The biaxial strain in the (001) plane at which TiCo (CsCl type) reaches a target in-plane stress

The question here is which biaxial strain in the (001) plane sets the in-plane stress of TiCo (CsCl type) to -4.9 GPa, within 0.9 GPa, and we answer it with MEAM calculations in LAMMPS. The available settings are -3, -1.5, +1.5 and +3 %, and no others.

The first run, at +1.5 %, gives 4.9 GPa. The current result is too high. It is known that more stretching needs more tensile stress. The search accordingly steps to -3 %, where the value becomes -8.1 GPa. The last two runs, joined by a straight line, point to about -1.9 %. At -1.5 %, the nearest available setting, the result is -4.6 GPa. With this value inside the tolerance, no further run is needed.